Finding the share of Ga replaced by In that gives Ga6Sb5As (Cm) the wanted mean nearest-neighbour distance

I want to know at which share of Ga replaced by In the mean nearest-neighbour distance of Ga6Sb5As (Cm) comes to 2.68 Å, within 0.01 Å. To find out, I run PBE calculations in VASP 6.6.1. The settings at which I am able to carry out runs are 0, 16.7, 50, 83.3 and 100 %.

At 16.7 % the calculation gives 2.64 Å.

This falls short of the target. To learn which way the value moves, I need a second run, and at 50 % I get 2.68 Å.

The result is close enough to the target, so I end the search after two runs.